The goal is an ionisation energy of 7.7 eV, within 0.1 eV, among 13 films with (100) faces. We calculate candidates one by one with PBE in the unnamed plane-wave code. Earlier calculations give the mean nearest-neighbour distance for every candidate, as the following table shows.

<table>
<tr><th>candidate</th><th>crystal structure</th><th>film</th><th>mean nearest-neighbour distance (Å)</th></tr>
<tr><td>Al3AsN2(100)</td><td>Imm2</td><td>8.2 Å</td><td>1.9689</td></tr>
<tr><td>Nb2S5(100)</td><td>C2</td><td>19.5 Å</td><td>2.2894</td></tr>
<tr><td>Ga6Sb2AsP3(100)</td><td>C2</td><td>12.3 Å</td><td>2.4395</td></tr>
<tr><td>TiWO5(100)</td><td>Pmn2_1</td><td>9.5 Å</td><td>1.7864</td></tr>
<tr><td>Ga3As2P(100)</td><td>Imm2</td><td>6.0 Å</td><td>2.4088</td></tr>
<tr><td>GdScO3(100)</td><td>Pnma</td><td>5.8 Å</td><td>2.0529</td></tr>
<tr><td>LaAgSO(100)</td><td>P4/nmm</td><td>12.3 Å</td><td>2.4468</td></tr>
<tr><td>SiGe2Pb(100)</td><td>Pmn2_1</td><td>4.2 Å</td><td>2.5548</td></tr>
<tr><td>GaIn4Sb5(100)</td><td>I-4m2</td><td>9.3 Å</td><td>2.8098</td></tr>
<tr><td>TiSiO4(100)</td><td>Cmmm</td><td>6.3 Å</td><td>1.7615</td></tr>
<tr><td>SnPb4S5(100)</td><td>I4/mmm</td><td>4.2 Å</td><td>2.7138</td></tr>
<tr><td>SiGeO4(100)</td><td>Cmmm</td><td>6.1 Å</td><td>1.7549</td></tr>
<tr><td>TiNbO4(100)</td><td>P-42_1m</td><td>9.5 Å</td><td>1.9042</td></tr>
</table>

We choose candidates using a trend from earlier results for films with (100) faces: where the mean nearest-neighbour distance is larger, the ionisation energy is mostly lower. The first candidate is Nb2S5(100), and its ionisation energy comes out as 6.3 eV. The value falls short, and Al3AsN2(100) (mean nearest-neighbour distance 1.9689 Å, which is smaller) comes next, giving 5.2 eV. The result for Al3AsN2(100) moves away from the target, against the rule of thumb, so the mean nearest-neighbour distance does not decide everything. Since the value is too low, we try SiGeO4(100), which has a smaller mean nearest-neighbour distance (1.7549 Å). It gives 8.2 eV. From the last two points, a straight line gave about 1.7906 Å for the mean nearest-neighbour distance at the target. TiWO5(100), with 1.7864 Å, was nearest among those left and gave 6.6 eV. This is too low, so we move to a crystal with a smaller mean nearest-neighbour distance: TiSiO4(100), with 1.7615 Å. It gives 7.8 eV. TiSiO4(100) meets the target with 7.8 eV, after five runs.